I now ask what share of In replaced by Al brings the volume per atom of In2SbP (Cm) to 30.2 Å³, allowing a tolerance of 0.3 Å³. To find out, I carried out a series of PET-MAD-S 1.6 calculations in UPET 0.3.1. Calculations are available only at the following settings: 0, 25, 50, 75 and 100 %.

I started the search at 100 %, where the value comes out as 24.6 Å³. I began at one end of the range of settings, and the result there was too low. All remaining candidates lie on the opposite side, so the second run uses 75 %. It gives 26.0 Å³. Since the last change brought the value closer but not close enough, I went further, to 50 %, where the result is 27.2 Å³. That step was in the right direction but too short. The next run, further on at 0 %, gives 30.0 Å³. The result falls within the tolerance, and four runs were enough to reach it.

I summarise the runs of this section in the table below, keeping the order in which they were done.

```
share replaced (%)  volume per atom (Å³)
100                                 24.6
75                                  26.0
50                                  27.2
0                                   30.0
```